Which of 12 crystals of space group P-43m that contain carbon reaches a transverse speed of sound of 3.2 km/s? A deviation of up to 0.1 km/s is accepted. The candidates are calculated one after the other, using MACE-MPA-0 in MACE. The candidates and their known mean atomic masses are as follows.

```
candidate  mean atomic mass (u)
GePb4C3                  117.18
Si3SnC4                   31.38
Ge7C                      65.05
GeSn4C3                   72.94
Sn5C3                     78.70
Si7C                      26.08
Ge5C3                     49.90
SnC7                      25.35
SiC7                      14.02
SiSn3C4                   54.03
TaSi3C4                   39.16
Ta3SiC4                   77.37
```

Among crystals of space group P-43m that contain carbon, a higher mean atomic mass mostly goes with a lower transverse speed of sound. Earlier results show this. The search uses it as a guide.

1. The first calculation is for SnC7. The result is 4.7 km/s.
2. Since the value is too high, Ge5C3 follows. Its mean atomic mass of 49.90 u is higher. The calculation gives 3.3 km/s.

This is the crystal looked for. The search concludes.